Identifying, among crystals that contain zirconium, a crystal with the required longitudinal speed of sound

The question is which of 12 crystals that contain zirconium has a longitudinal speed of sound of 4.896 km/s, to within 0.100 km/s. The longitudinal speed of sound is calculated for one candidate at a time with VASP 6.6.1 at the PBEsol level. The following table lists the known mean atomic mass of all candidates.

| candidate | mean atomic mass (u) |
|---|---|
| ScZrN2 (P4/mmm) | 41 |
| Zr3Pd5 (P4/mmm) | 101 |
| SrCaZr2O6 (Cmmm) | 41 |
| Zr2CO (R-3m) | 53 |
| ZrPtSn (half-Heusler) | 135 |
| Zr2TaC3 (I4/mmm) | 67 |
| ZrSiS (P4/nmm) | 50 |
| ZrHf3Al2C2 (P3m1) | 88 |
| ZrHf2B6 (R-3m) | 57 |
| ZrPbN2 (R-3m) | 82 |
| ZrHfAsC (P3m1) | 89 |
| ZrHfCN (P3m1) | 74 |

Among crystals that contain zirconium, a higher mean atomic mass has generally gone together with a lower longitudinal speed of sound in earlier results. The search makes use of this. The calculation for Zr2TaC3, the first candidate, yields 7.648 km/s. As the result exceeds the target, the next candidate should have a higher mean atomic mass. Zr3Pd5, with 101 u, yields 4.884 km/s. The target of 4.896 km/s is matched to within the tolerance, and the search among the crystals stops here.